Using ABINIT 10.8.3 with PBE, we search for the shear strain between [11-20] and [1-100] that brings the mean nearest-neighbour distance of YScInN3 (P3m1) to 2.303 Å within 0.001 Å. The accessible settings are restricted to 0, +1.5, +3 and +4.5 %.

At 0 %, the result is 2.332 Å. An end setting was tried first, and its result exceeded the target. Settings on one side are left, so +1.5 % is run next, yielding 2.322 Å. A straight line through the last two runs reaches the target at about +4.4 %. The nearest available setting, +4.5 %, gives 2.303 Å. With this result within tolerance, the search for 2.303 Å ends.